Using VASP with r2SCAN, I determine at which strain along [010] under uniaxial stress the transverse strain of TaNbN2 (Pmma) is −0.143 %, to within 0.030 %. The protocol allows runs at -1, -0.5, +0.5 and +1 % and at no other settings.

At −1 %, the first calculation yields 0.257 %. The last run left the value too high. Given that a crystal that is stretched in one direction usually shrinks across it, the next setting should be +0.5 %. With it I get −0.127 %. This is within the tolerance, so I stop here.